Among 17 lead-doped crystals that contain gallium, the one with a substitution energy of 1.814 eV is to be found, to within 0.100 eV. The candidates are calculated one at a time in the unnamed plane-wave code with PBEsol.

From earlier calculations, the change in volume per atom is already available for every candidate. These values are shown below.

| candidate | crystal structure | defect | change in volume (%) |
|---|---|---|---|
| ThGa2 | P6/mmm | Pb-doped, −0.75% biaxial strain in the (0001) plane, cell of 24 atoms | 1.1 |
| Al2Ga4P5N | C2 | Pb-doped, cell of 36 atoms | 2.5 |
| Zn2GaNO2 | Cmc2_1 | Pb-doped, cell of 36 atoms | 3.2 |
| Lu3GaO6 | R-3 | Pb-doped, cell of 40 atoms | 3.8 |
| MgGaInO4 | R3m | Pb-doped, cell of 28 atoms | 2.3 |
| AlGaIn2As2P2 | Cm | Pb-doped, cell of 32 atoms | 1.4 |
| GaInBiAs | R3m | Pb-doped, cell of 28 atoms | 1.6 |
| Al2GaCo3 | P4/mmm | Pb-doped, cell of 24 atoms | 3.8 |
| Al5GaAs3P3 | P3m1 | Pb-doped, cell of 48 atoms | 1.2 |
| Sc2GaInN4 | P2_1/m | Pb-doped, cell of 32 atoms | 3.7 |
| AlGaIn2Sb4 | P3m1 | Pb-doped, −2.4% biaxial strain in the (0001) plane, cell of 32 atoms | 0.8 |
| Ti5Ga4 | P6_3/mcm | Pb-doped, cell of 36 atoms | 1.9 |
| GaIn4Sb5 | R3m | Pb-doped, cell of 30 atoms | 1.4 |
| Y2ScGaN4 | R3m | Pb-doped, cell of 32 atoms | 2.3 |
| GaCo | CsCl type | Pb-doped, cell of 32 atoms | 2.9 |
| Ga2Ag2TeSe3 | Fmm2 | Pb-doped, cell of 32 atoms | 1.8 |
| AlGa2SbP2 | Imm2 | Pb-doped, −2.25% biaxial strain in the (001) plane, cell of 30 atoms | 1.8 |

Earlier results for lead-doped crystals that contain gallium show that those with a larger change in volume per atom mostly have a higher substitution energy. This is used to guide the choice of the next candidate.

The first candidate is Pb-doped Al5GaAs3P3, for which a substitution energy of 2.323 eV is obtained.

This result is too high, so a crystal with a smaller change in volume per atom is chosen next: Pb-doped AlGaIn2Sb4, whose change in volume per atom is 0.8 %. It gives 0.974 eV.

The next candidate is chosen with a straight line through the last two results, which meets the target at a change in volume per atom of about 1.0 %. This is closest to Pb-doped ThGa2 (1.1 %), which gives 1.821 eV.

Since the result is close enough to the target, 1.814 eV, this crystal is taken as the answer.